## Matching a target effective electron mass within crystals of four elements

I search 12 crystals of four elements for an effective electron mass of 0.47 mₑ, within 0.04 mₑ, calculating each candidate in turn with LDA in VASP 6.6.1. The geometries come from a prior relaxation carried out with PBEsol.

From earlier calculations I already have the minimum direct gap for every candidate:

| candidate | minimum direct gap (eV) |
|---|---|
| Mg2ZnPbTe4 (Cm) | 1.5 |
| LaLuTa2O8 (C2) | 4.0 |
| BaSnP2O8 (C2/m) | 4.0 |
| ScGaInN3 (P3m1) | 1.8 |
| La2HfZnO6 (Fm-3m) | 2.3 |
| MgZnSnO3 (P3m1) | 1.1 |
| RbK2BiCl6 (Fm-3m) | 3.8 |
| LuYTa2O8 (C2) | 4.1 |
| Mg2ZrTiO6 (Pmm2) | 2.9 |
| ScGaHgO4 (R3m) | 1.0 |
| Cs2InCuCl6 (P-3m1) | 1.0 |
| BaSrZr2O6 (P4/mmm) | 3.4 |

Earlier results for crystals of four elements show that those with a larger minimum direct gap mostly have a larger effective electron mass. I use this to choose the next candidate. The search begins with RbK2BiCl6. Its effective electron mass is 0.61 mₑ. That is too high, so I take a crystal with a smaller minimum direct gap next: BaSrZr2O6, whose minimum direct gap is 3.4 eV. It gives 0.47 mₑ. That matches the target of 0.47 mₑ within the tolerance, and I stop after two runs.